Picking from crystals that contain gallium by transverse speed of sound

Candidates are 11 crystals that contain gallium. Want transverse speed of sound at 3.519 km/s, within 0.100 km/s. PBEsol in the unnamed code, one at a time. Each candidate's mean atomic mass is already available. Here it is.

```
candidate	mean atomic mass (u)
Al4GaB7N12 (P3m1)	17.6
ScAl2GaO6 (R3)	26.5
Al2GaB2As5 (Imm2)	52.0
AlGaCdSe4 (I-4)	75.0
Ga3CuP2Te2 (P-4m2)	73.7
Sc2GaIn2N5 (R3m)	45.9
Al3GaIn2P6 (P3m1)	47.2
Ga7InSb8 (F-43m)	98.6
GaAuSnS4 (I-4)	73.4
GaFeCo2 (Heusler)	60.9
Al2GaInSbAs3 (Cm)	73.1
```

Among crystals that contain gallium, earlier results link a higher mean atomic mass to a lower transverse speed of sound in most cases. The choice follows this.

1. Run 1 is AlGaCdSe4. Its transverse speed of sound comes out at 2.032 km/s.
2. Too low a result points to a lower mean atomic mass, and Al2GaB2As5, at 52.0 u, is calculated next, yielding 3.472 km/s.

So this crystal meets the target of 3.519 km/s. Search finished after two runs.